# Searching among films with (10-10) faces for a given ionisation energy

Calculations with PBE0@PBE in GPAW 26.7.0 are used to find which of 12 films with (10-10) faces reaches an ionisation energy of 7.21 eV, within 0.10 eV. We go through the candidates one by one. The atomic positions and cell shapes had already been relaxed with PBEsol. The present calculations start from those structures. Earlier calculations provide a useful starting point. The table lists the band gap of every candidate.

```
candidate,crystal structure,film,band gap (eV)
GaP(10-10),–,"10 Å, P at the surface",2.76
AlSb(10-10),wurtzite,7.5 Å,2.35
Mg6Te5Se(10-10),P-3m1,3.6 Å,1.95
Sr2MgH6(10-10),P-3m1,9.4 Å,3.07
ZnS(10-10),wurtzite,6.6 Å,4.34
CdS(10-10),wurtzite,10.7 Å,3.09
GaSb(10-10),–,"8 Å, Sb at the surface",1.74
K2Sn2SbAs(10-10),–,"7 Å, Sb at the surface",1.40
NaSrAs(10-10),P-62m,13.5 Å,1.69
ZnTe(10-10),wurtzite,7.4 Å,3.33
SiC(10-10),wurtzite,"10.7 Å, H-capped",4.36
GaIn3N4(10-10),–,"12 Å, Ga at the surface",1.47
```

In earlier results for films with (10-10) faces, crystals with a larger band gap mostly show a higher ionisation energy. The choice of candidate follows this trend. We start the search with GaIn3N4(10-10) and obtain 6.46 eV. The value is below the target. We therefore choose AlSb(10-10), which has a larger band gap of 2.35 eV, and obtain 5.58 eV. For AlSb(10-10) the value went the wrong way, although the rule of thumb said otherwise. The band gap alone does not decide the outcome, and we continue. We are below the target, so the next crystal should have a larger band gap. ZnTe(10-10) fits, with 3.33 eV, and gives 6.05 eV. We are below the target, so the next crystal should have a larger band gap. ZnS(10-10) fits, with 4.34 eV, and gives 7.18 eV. This is within the tolerance of the target, so this crystal is the one we were looking for.